The aim was to find the pressure at which the density of CO2 (Pa-3) reached 1.94 g/cm³, within 0.03 g/cm³. This was answered with HSE06+D3 calculations in VASP. Runs were possible only at the following settings: 0, 2, 4 and 8 GPa.

The run at 0 GPa came first and gave 1.61 g/cm³. With the value so far too low, the search moved to the side indicated by the physics, because pressure raises the density. The run at 2 GPa gave 1.88 g/cm³. The last step had gone the right way but not far enough, so the next run was made further on, at 4 GPa. It gave 2.04 g/cm³. Results for 2 GPa and 4 GPa, neighbouring settings, fell on either side of 1.94 g/cm³, both outside the tolerance, so no setting was found. The result for 2 GPa, 1.88 g/cm³, was the closest. On a straight line between the two results the target would be reached at about 2.8 GPa.